At which biaxial strain in the (0001) plane does TaW2MoS8 (P-6m2) have a volume per atom of 17.30 Å³, to within 0.03 Å³? Calculations with GFN1-xTB in tblite are used to answer this. Runs are possible only at the following settings: -1, -0.5, 0, +0.5 and +1 %.

Starting at +1 %, the calculation gives 17.42 Å³.
At present the value is too high. Physics tells us that stretching a crystal usually gives it more volume, so 0 % comes next. Its result is 17.14 Å³.
From the last two runs, a straight line puts the target at about +0.57 %. Closest to that is +0.5 %, with a result of 17.28 Å³.
This lies within the tolerance, so the search ends here.